We look among 11 crystals that contain chlorine for one whose formation energy equals -0.912 eV/atom to within 0.050 eV/atom. Each candidate in turn receives a PBE calculation in GPAW. The following table gives, for every candidate, the mean nearest-neighbour distance known from earlier calculations.

| candidate | mean nearest-neighbour distance (Å) |
|---|---|
| Rb2Sr2I3Cl3 (Pmmm) | 3.2153 |
| Rb2Na2PCl (R-3m) | 2.9679 |
| K2MoBr3Cl3 (R3m) | 2.7190 |
| BaCl2 (fluorite) | 3.1978 |
| Rb3KCd4Cl12 (Im-3m) | 2.8481 |
| Na5I2Cl3 (C2/m) | 2.8983 |
| Cd2ClOF (Cmme) | 2.2978 |
| CoNiCl2F2 (Cmmm) | 2.1820 |
| InTl2CuCl6 (P-3m1) | 2.7002 |
| Cs4PbCl6 (R-3c) | 3.1620 |
| Ta2Au2P3Cl3 (Amm2) | 2.4970 |

The choice of the next candidate follows a trend seen in earlier results for crystals that contain chlorine: a larger mean nearest-neighbour distance mostly comes with a lower formation energy.

1. The first candidate is Rb2Sr2I3Cl3, and its formation energy comes out as -1.983 eV/atom.
2. The value lies below the target. We therefore choose InTl2CuCl6, with a smaller mean nearest-neighbour distance of 2.7002 Å, and obtain -0.942 eV/atom.

Here the result agrees with the target of -0.912 eV/atom, which identifies this crystal as the one sought.